The target is a density of 3.59 g/cm³, within 0.08 g/cm³, among 10 crystals of space group R3c that contain sulfur. We evaluate the candidates singly with PBEsol in GPAW.

The table lists the mean atomic mass of each candidate, which is already known.

```
candidate  mean atomic mass (u)
GaInS3                     56.1
LiTaS3                     56.8
NaTaS3                     60.0
Cu3PS3                     45.4
NaVS3                      34.0
NaNbS3                     42.4
Au3PS3                    102.6
AlGaS3                     38.6
Ag3PS3                     64.4
KTaS3                      63.2
```

Among crystals of space group R3c that contain sulfur, a higher mean atomic mass mostly goes with a higher density, according to earlier results. The search uses this to pick the next candidate. We begin with Cu3PS3, which gives 4.50 g/cm³. Since the value lies above the target, we choose a lower mean atomic mass and calculate NaVS3 (34.0 u), which gives 2.98 g/cm³. A linear estimate from the last two results suggests a mean atomic mass of about 38.6 u. Among those left, AlGaS3 is nearest, at 38.6 u. Its result is 3.63 g/cm³. That matches the target of 3.59 g/cm³, and the search stops after three runs.